Target for CuSn (NiAs type): a minimum optical phonon frequency of 125.7 cm⁻¹, within 0.8 cm⁻¹. I change the pressure and calculate each setting with r2SCAN in the unnamed code. The settings open to me are 0, 2, 4 and 6 GPa, and nothing else.

I started at 0 GPa and got 109.1 cm⁻¹. My starting point was already at the end of the range, and the result there was too low. That leaves only one direction to go, so the next run was 2 GPa, which gave 114.9 cm⁻¹.

Drawing a straight line through the last two points puts the target near 5.7 GPa. At 6 GPa, the nearest available, the result is 125.4 cm⁻¹. Good enough: the result is within tolerance, and I made three runs in total.